For CaAgAs (P-62m), the biaxial strain in the (0001) plane is varied until the density equals 5.544 g/cm³ within 0.010 g/cm³. Each run uses PBE in VASP. Runs are possible only at the following settings: -1.6, -0.8, 0, +0.8 and +1.6 %.

Starting point: -0.8 %, with a result of 5.712 g/cm³.

With the result too high, the search turns to the side indicated by physics: stretching a crystal usually lowers its density. Accordingly, 0 % is run next and returns 5.653 g/cm³.

By a linear estimate through the last two points, the target lies at about +1.48 %. The next run uses +1.6 % and yields 5.537 g/cm³.

The result matches 5.544 g/cm³ within the tolerance. The search ends here.